Among 9 films that contain germanium, a crystal with a work function of 4.71 eV within 0.03 eV is sought. The work function is calculated for one candidate at a time, with PBE in VASP.

The table below lists the mean nearest-neighbour distance of each candidate, taken from earlier calculations.

| candidate | crystal structure | film | mean nearest-neighbour distance (Å) |
|---|---|---|---|
| Pt2SiGe(010) | Pmc2_1 | 12.2 Å | 2.4227 |
| RhGe(001) | – | 10 Å, Ge at the surface | 2.4680 |
| Co2NiSiGe(11-20) | P-6m2 | 3.8 Å | 2.2973 |
| NiPtSiGe(100) | Pmn2_1 | 3.6 Å | 2.3855 |
| CeNi2SiGe(100) | I4mm | 6.1 Å | 2.4203 |
| NiPdSiGe(010) | Pmn2_1 | 11.5 Å | 2.3845 |
| LaPt2SiGe(100) | P4/nmm | 8.7 Å | 2.5972 |
| EuGe2(11-20) | P6/mmm | 4.4 Å | 2.8015 |
| TiTaSiGe(100) | Pmmn | 5.4 Å | 2.5596 |

A trend is known from earlier results for films that contain germanium: a larger mean nearest-neighbour distance mostly goes with a smaller work function. It is applied here to guide the choice. The work function of EuGe2(11-20), taken first, comes out as 3.85 eV. A smaller mean nearest-neighbour distance is sought because the last value is too low. The candidate RhGe(001) (2.4680 Å) is taken and gives 4.48 eV. A straight-line estimate through the last two results gives a mean nearest-neighbour distance of about 2.3462 Å. The nearest remaining candidate, NiPdSiGe(010) at 2.3845 Å, yields 4.71 eV. This result is close enough to 4.71 eV, and the crystal is taken as the one sought. In total, three runs were made.